Tuning the mean nearest-neighbour distance of TaSiSnC (Pmm2) by pressure

The aim here is a mean nearest-neighbour distance of 2.116 Å for TaSiSnC (Pmm2), accurate to 0.002 Å, and the setting to vary is the pressure. All runs use PBE in Quantum ESPRESSO. It is worth stating the constraint explicitly: the only settings available for runs are 0, 2.5, 5, 7.5 and 10 GPa.

A first run at 0 GPa yields 2.144 Å.

The value so far is too high. Since pressure usually brings the atoms closer together, the next setting should lie on the side this indicates, and so we take 5 GPa, which gives 2.126 Å.

From a linear estimate based on the last two runs, the target should lie near 7.8 GPa. The run at 7.5 GPa, as close as the settings allow, gives 2.117 Å.

With this the target of 2.116 Å is reached within the tolerance, and the search ends after three runs.